For GaRu (CsCl type), the biaxial strain in the (001) plane is varied until the volume per atom comes to 13.70 Å³ within 0.02 Å³. Runs use VASP with r2SCAN. Only the settings -1.5, -0.75, 0, +0.75 and +1.5 % are available for runs.

The search starts at 0 % with a result of 13.50 Å³. It is known that stretching a crystal usually gives it more volume. As the value so far is too low, +0.75 % is chosen next and yields 13.60 Å³. A straight line through the last two runs reaches the target at about +1.50 %. The nearest available setting, +1.5 %, gives 13.70 Å³. With this result inside the tolerance, the search for 13.70 Å³ is complete.

Each run from this workflow appears below, in the sequence in which it was made.

```json
[
  {"strain (%)": 0, "volume per atom (Å³)": 13.50},
  {"strain (%)": 0.75, "volume per atom (Å³)": 13.60},
  {"strain (%)": 1.5, "volume per atom (Å³)": 13.70}
]
```